To find the pressure that brings the density of states near the Fermi level of Ti3NiSi4 (Pmm2) to 0.592 states/eV per atom within 0.004 states/eV per atom, runs with r2SCAN in VASP 6.6.1 are made at several settings. All structures had first been relaxed with PBE. Runs could be performed at 0, 4, 8 and 16 GPa and at no other settings.

Starting at 8 GPa, the value obtained is 0.512 states/eV per atom. This is too low, and one run does not show which way to go, so a second run is made at 16 GPa. It gives 0.592 states/eV per atom. Since this is within the tolerance of the target value, the search was complete after two runs.